I wanted to find out which of 11 crystals that contain lutetium had a transverse speed of sound of 1.8 km/s, within 0.1 km/s. The candidates were calculated one at a time with SevenNet-l3i5 in SevenNet. From earlier calculations, the mean nearest-neighbour distance of every candidate was already known. These values are listed below.

```
candidate    structure  mean nearest-neighbour distance (Å)
LuTa2InO8           P2                                 1.98
Lu2Mn2O7         Fd-3m                                 1.99
Lu6AlGaO12         R-3                                 2.05
LuTeF             R-3m                                 2.67
LuAl4In3O12         R3                                 1.95
La2LuYO6          P3m1                                 2.32
LuGa2InO6           Cm                                 1.96
LuTaO4            Pnc2                                 1.97
LaLuAl2O6       P2_1/c                                 1.87
La2LuScO6           R3                                 2.21
LuNbGe2O8        I-4m2                                 1.83
```

For crystals that contain lutetium, earlier results had shown that a larger mean nearest-neighbour distance mostly went with a lower transverse speed of sound. The next candidate was chosen with this in mind. First, LuTa2InO8 was calculated, giving a transverse speed of sound of 2.7 km/s. This was too high, so a crystal with a larger mean nearest-neighbour distance was chosen next: La2LuScO6, whose mean nearest-neighbour distance was 2.21 Å. It gave 2.9 km/s. The result for La2LuScO6 moved away from the target, against the rule of thumb, which showed that the mean nearest-neighbour distance was not all that mattered. The search continued. To bring the value down, a candidate with a larger mean nearest-neighbour distance was needed. The choice was LuTeF, at 2.67 Å, and its result was 1.7 km/s. The result was within the tolerance, so this crystal was the one looked for.